At which shear strain between [001] and [100] does the minimum direct gap of Ga3AlAs4 (Pm) come to 1.209 eV, within 0.007 eV? Calculations with HSE06 in VASP 6.6.1 are used to answer this. The geometries were taken from an earlier relaxation with PBE. Calculations are available only at the following settings: 0, +1.5, +3 and +4.5 %.

Starting at 0 %, the result is 1.241 eV. The search proceeds to +1.5 % and obtains 1.222 eV. This follows from the first run, made at the edge of the range, having returned too high a value, which left only one side to explore. The last two runs, joined by a straight line, point to about +2.5 %. The nearest setting that can be used is +3 %, giving 1.185 eV. Neither +1.5 % nor +3 %, which are neighbouring settings, gives a result within the tolerance, although the target of 1.209 eV lies between their values. The better of the pair is +1.5 %, giving 1.222 eV. Interpolating linearly, the target would be met at about +2.0 %.